## Finding the share of Si replaced by Ge that gives SiC (zinc blende) a chosen Young's modulus

Calculations with PBEsol in VASP 6.6.1 seek the share of Si replaced by Ge at which the Young's modulus of SiC (zinc blende) equals 414 GPa, within 4 GPa. The possible settings are 0, 25, 50, 75 and 100 %. Values between them were not calculated.

A first calculation at 100 % yields 360 GPa. A result that is too low at an extreme setting leaves settings on one side only. The search therefore continued with 50 %. This run gave 394 GPa.

By a linear estimate, the target lies at about 21 %. The run is made at 25 %, the nearest possible setting. It yields 414 GPa. The result lies within the tolerance. No further runs were needed.

Each run described above is listed below. The rows follow the order of the runs.

| share replaced (%) | Young's modulus (GPa) |
|---|---|
| 100 | 360 |
| 50 | 394 |
| 25 | 414 |